### Finding a target effective electron mass among crystals of space group R-3m that contain sulfur

Which of 9 crystals of space group R-3m that contain sulfur has an effective electron mass of 0.54 mₑ, within 0.01 mₑ? We calculate the effective electron mass for one candidate at a time with PBE in CP2K 2026.2. From earlier calculations, the band gap of every candidate is already known:

```
candidate,band gap (eV)
BaPb3Se2S2,0.847
Sr4Se3S,2.588
SrMgS2,2.671
BaMgS2,2.013
CaPb3Se2S2,0.734
SrPb3Se2S2,0.809
RbYS2,2.317
Al2Tl2SO3,1.596
Mg6HgS7,0.853
```

Among crystals of space group R-3m that contain sulfur, a larger band gap mostly goes with a larger effective electron mass, according to earlier results. The search uses this to choose among the candidates.

The search begins with Al2Tl2SO3. Its effective electron mass comes out at 0.47 mₑ.

Too low, so we turn to RbYS2, whose band gap of 2.317 eV is larger. It gives 0.54 mₑ.

That identifies the crystal in question, which ends the search after two runs.